## Finding the thickness of a film with (11-20) faces at which ZnCd2HgO4 (P3m1) reaches a target minimum direct gap

We want a minimum direct gap of 0.81 eV for ZnCd2HgO4 (P3m1), within 0.04 eV. The setting to change is the thickness of a film with (11-20) faces. All runs are PBEsol calculations in the unnamed plane-wave code. Only a fixed set of settings can be used. These are 3.5, 5.2, 6.9 and 8.7 Å.

Our first calculation is at 8.7 Å. It yields 0.62 eV.

The first run used the setting at one end of the range, and its result was too low. Only settings on one side remain. The next run uses 6.9 Å and gives 0.82 eV. This meets the target. The search is over after two runs.